Which of 9 crystals of space group P-4m2 that contain phosphorus has a minimum direct gap of 1.37 eV, within 0.04 eV? We calculate the minimum direct gap with HSE06@PBE in GPAW 26.7.0, one candidate at a time. The crystal structures used here come from an earlier relaxation with PBE. The table below gives the known mean atomic mass of each candidate.

| candidate | mean atomic mass (u) |
|---|---|
| GaIn3P4 | 67.3 |
| AlIn5P6 | 65.6 |
| Li2ZnCdP2 | 42.3 |
| AlInP2 | 50.9 |
| Al2AsP | 40.0 |
| Al4AsP3 | 34.5 |
| Al2GaInP4 | 45.3 |
| AlGa3P4 | 45.0 |
| GaInAsP | 72.6 |

The choice of the next candidate follows a trend seen in earlier results for crystals of space group P-4m2 that contain phosphorus: a higher mean atomic mass mostly comes with a smaller minimum direct gap. We begin with AlGa3P4, which gives 2.33 eV. We are above the target and move to GaIn3P4, whose mean atomic mass of 67.3 u is higher. This gives 1.29 eV. The last two results, joined by a straight line, point to a mean atomic mass of about 65.6 u. Of the candidates left, AlIn5P6 (65.6 u) comes closest, and its calculation returns 1.43 eV. After three runs, the search ends without a match. The results so far, together with the rule that guides the search, place the wanted crystal at a mean atomic mass between 65.6 u and 67.3 u, but none of the untried candidates falls in that range. The closest result belongs to AlIn5P6, at 1.43 eV.